I want to know at what strain along [001] under uniaxial stress the band gap of Cd3HgSeS3 (Pm) comes to 0.62 eV, within 0.01 eV, and I determine this from PBE+D3 calculations run in SIESTA 5.4.2. My runs are limited to -1.5, 0, +1.5 and +3 %.

Starting point: 0 %, with a result of 0.58 eV.

The value is below the target. With only one point I cannot tell which way to move, so I ran a second calculation at −1.5 %, which gives 0.62 eV.

That is within tolerance, so I stopped there.